Calculations with PBEsol+D3(BJ) in GPAW are used to find the thickness of a film with (10-10) faces at which ZnSe (wurtzite) has a band gap of 2.5 eV, within 0.1 eV. All structures had previously been relaxed using r2SCAN. Calculations can be carried out at 3.5, 7, 10.5 and 14 Å and at no other settings.

A first run is made at 7 Å and gives 1.9 eV.

A second run at 10.5 Å is needed, because the first value is too low and one run gives no direction. It yields 1.7 eV.

The search is reversed after a step in the wrong direction, and 3.5 Å is calculated next, giving 2.5 eV.

The target of 2.5 eV is thereby met within the tolerance. No further runs are needed.